Following the lattice parameter b of Ga5AsP4 (Cm) as the share of P replaced by Sb changes, up to the target value

Here the task is to find which share of P replaced by Sb gives Ga5AsP4 (Cm) a lattice parameter b of 4.24 Å, within 0.02 Å, and PBEsol calculations in the unnamed plane-wave code do the work. Keep in mind, though, that runs are possible at 0, 12.5, 50, 87.5 and 100 % and nowhere in between.

The first run is at 100 %, and it comes out at 4.29 Å.

The first run lay at the limit of the available settings, and its value is too high. Of the settings left, 87.5 % is taken next. The result is 4.23 Å.

That result is within the tolerance, and the search ends.